**Adjustment of biaxial strain in the (0001) plane to set the band gap of Al4C3 (R-3m)**

Target: a band gap of 1.594 eV for Al4C3 (R-3m), to within 0.010 eV. Variable: biaxial strain in the (0001) plane. Calculations: r2SCAN, VASP. The calculations used structures previously relaxed with PBE. Calculations are available only at 0, +1.5, +3 and +4.5 %.

The search begins at 0 % with a result of 1.686 eV.

The value from the first run, taken at the outermost setting, was too high. This left one side of the range open, and +3 % was tried next, with the result 1.601 eV.

This meets the target within the tolerance. No further runs were made.